Aim: find the strain along [11-20] under uniaxial stress at which SiO2 (P3_221) has a band gap of 7.599 eV, within 0.005 eV. The runs use HSE06@PBE in GPAW 26.7.0. These runs used structures relaxed previously with PBEsol. For reference, the available settings are -1, 0, +1 and +2 %, and no others.

A first calculation at 0 % comes out at 7.673 eV. That is too high, and one run does not show which way to go, so a second run is made at +1 %. It gives 7.645 eV. By a linear estimate the target sits at about +2.6 %, so the next run is at the nearest available setting, +2 %. Result: 7.601 eV. That is near enough to 7.599 eV. Search finished after three runs.